## Strain along [010] under uniaxial stress needed to reach a target uniaxial stress in TaNb2Al7Co2 (Cm)

The task is to find the strain along [010] under uniaxial stress at which TaNb2Al7Co2 (Cm) has a uniaxial stress of 1.653 GPa, to within 0.400 GPa. The calculations use PET-OMat-S in UPET 0.3.1. For this question, results exist at -1.5, -0.75, +0.75 and +1.5 % only.

The first run, at +1.5 %, gives 3.492 GPa. The value so far is too high. Since more stretching needs more tensile stress, the next setting to try is +0.75 %, which gives 1.800 GPa. This is close enough to 1.653 GPa to stop, after two runs in total.